It is to be determined at which isotropic strain the width of the top valence band of ZnGeP2 (chalcopyrite) reaches 1.56 eV, within 0.01 eV. This is answered by calculations with PBEsol in the unnamed code. Calculations can be performed only at -3, -2.25, -1.5, -0.75 and 0 %.

A first calculation at 0 % yields 1.50 eV.
Because the first run was placed at the end of the available range and its value was too low, the search is restricted to the settings on one side. The next run uses −0.75 %, and 1.55 eV is obtained.
This is within the tolerance around the target of 1.56 eV, and the search is ended after two runs.